Setting the density of states near the Fermi level of TiCoSi (P-62m) by biaxial strain in the (11-20) plane

Target: a density of states near the Fermi level of 0.81 states/eV per atom, within 0.01 states/eV per atom, for TiCoSi (P-62m). Setting varied: biaxial strain in the (11-20) plane. Method: PBE in GPAW. Only the settings -3.6, -2.4, -1.2 and 0 % can be computed.

At 0 %, the first run yields 0.75 states/eV per atom.

Since the first run sat at the edge of the available settings and fell short of the target, the search can move in one direction only. -1.2 % comes next and yields 0.77 states/eV per atom.

Drawing a straight line through the last two points puts the target near -3.6 %. At -3.6 %, the nearest available setting, the value is 0.84 states/eV per atom.

A straight line through the last two runs reaches the target at about -2.6 %. The nearest available setting, -2.4 %, gives 0.80 states/eV per atom.

The result lies close enough to 0.81 states/eV per atom, within the tolerance, and the search is complete.

The complete list of runs, in the sequence they were carried out, is given here.

```
strain (%)  DOS within 0.2 eV of the Fermi level (states/eV per atom)
0                                                                0.75
-1.2                                                             0.77
-3.6                                                             0.84
-2.4                                                             0.80
```